**The thickness of a film with (10-10) faces at which PdTe (NiAs type) reaches a given surface energy**

At which thickness of a film with (10-10) faces does the surface energy of PdTe (NiAs type) reach 0.375 J/m², within 0.002 J/m²? Calculations with PET-OMat-S in UPET 0.3.1 answer this. We are restricted to the settings 3.6, 7.2, 10.8 and 14.4 Å, since these are the only ones for which calculations can be run.

Starting at 7.2 Å, we find 0.329 J/m². Since the value is too low and a single run gives no direction, a further run follows at 14.4 Å. It gives 0.380 J/m².

Since the target falls between the results at 7.2 Å and 14.4 Å, we choose 10.8 Å, which lies between them, and obtain 0.375 J/m². The target of 0.375 J/m² is thus met within the tolerance, and the search ends.